For InP (wurtzite), the aim is a mean nearest-neighbour distance of 2.4067 Å, within 0.0030 Å, by adjusting the share of In replaced by Al. Each run is calculated with GFN1-xTB in tblite 0.8.0. Calculations are available only at 0, 50, 83.3 and 100 %.

At 50 %, the first run yields 2.4235 Å. This is too high, and a single run does not show which way to go, so a second run is made at 100 %. It gives 2.4065 Å.

The search thus ends after two runs, the target of 2.4067 Å being met within the tolerance. Interpolation between the runs puts exactly 2.4067 Å at about 99.4 %.